The aim is to find, among 14 crystals that contain selenium, one whose bulk modulus comes to 52 GPa, within 1 GPa. I ran PBE+D3(BJ) in SIESTA for one candidate at a time. From earlier calculations I already have the mean nearest-neighbour distance of every candidate. They are listed here:

| candidate | mean nearest-neighbour distance (Å) |
|---|---|
| ZnHgTeSe (P3m1) | 2.5747 |
| Zn3Hg3Te2Se3S (P31m) | 2.5164 |
| BiSbSe3 (R3m) | 2.8927 |
| Cd2TeSe (R3m) | 2.6809 |
| ZnCdSe2 (P3m1) | 2.5204 |
| CdSe (P3_221) | 2.6475 |
| Ge2SnSe3S3 (P31m) | 2.5393 |
| MgCu2Se2 (P-4m2) | 2.5087 |
| ZnSe (P6_222) | 2.4827 |
| Al2CuAgSe4 (I-4) | 2.4435 |
| Cd2TeSe (P3m1) | 2.6829 |
| MgSe (wurtzite) | 2.5782 |
| Hg2TeSe (P3m1) | 2.7288 |
| Mg3Ag2Se4 (P-43m) | 2.6496 |

In my earlier results for crystals that contain selenium, those with a larger mean nearest-neighbour distance mostly have a lower bulk modulus. I used this to guide the choice, but only within crystals that contain selenium. First I calculated Mg3Ag2Se4 and got 49 GPa. Since the result was too low, the next candidate needed a smaller mean nearest-neighbour distance. I chose CdSe, with 2.6475 Å, and got 28 GPa. The result for CdSe moved away from the target, against the rule of thumb, so the mean nearest-neighbour distance is not all that counts here. I carried on with the search regardless. To bring the value up, I turned to a crystal with a smaller mean nearest-neighbour distance. That was Al2CuAgSe4, at 2.4435 Å, which gave 64 GPa. Following a straight line through the last two results leads to a mean nearest-neighbour distance of about 2.5115 Å. I ran MgCu2Se2, the nearest remaining candidate at 2.5087 Å, and obtained 74 GPa. With MgCu2Se2 the value moved away from the target, which the rule of thumb did not predict. The mean nearest-neighbour distance is not the whole story, and I continued. Since the result was too high, the next candidate needed a larger mean nearest-neighbour distance. I chose MgSe, with 2.5782 Å, and got 50 GPa. A linear estimate from the last two results points to a mean nearest-neighbour distance of about 2.5724 Å. Among those left, ZnHgTeSe with 2.5747 Å comes closest, and its result was 53 GPa. The value is close enough to 52 GPa, so this crystal is the one I wanted, found after six runs.